### Finding the pressure that gives CoNiRuSi6 (I4mm) a chosen lattice parameter a

Our task is to find the pressure at which CoNiRuSi6 (I4mm) has a lattice parameter a of 3.7688 Å, within 0.0020 Å. Calculations with PBEsol, run in Quantum ESPRESSO, will answer it. We can carry out runs at 0, 1.5, 3, 4.5 and 6 GPa and at no other settings.

Starting at 0 GPa, we find 3.7806 Å. So far the value is too high. Physics gives a clear hint here: pressure usually shortens the lattice parameters. Following that hint, we move to 1.5 GPa and obtain 3.7685 Å. This is within the tolerance, and the search ends here after two runs. For exactly 3.7688 Å, interpolation between the runs suggests a setting of about 1.46 GPa.